For MnTe (zinc blende), the biaxial strain in the (111) plane is sought at which the mean nearest-neighbour distance equals 2.696 Å within a tolerance of 0.001 Å. The mean nearest-neighbour distance is calculated with PBEsol using VASP. Calculations are available only at -1.5, -0.75, 0, +0.75 and +1.5 %.

At 0 %, the starting point, the calculation gives 2.703 Å. The value obtained so far is too high. Since stretching a crystal usually moves its atoms apart, the next setting is −0.75 %, which gives 2.696 Å. With this result inside the tolerance, the search is complete after two runs.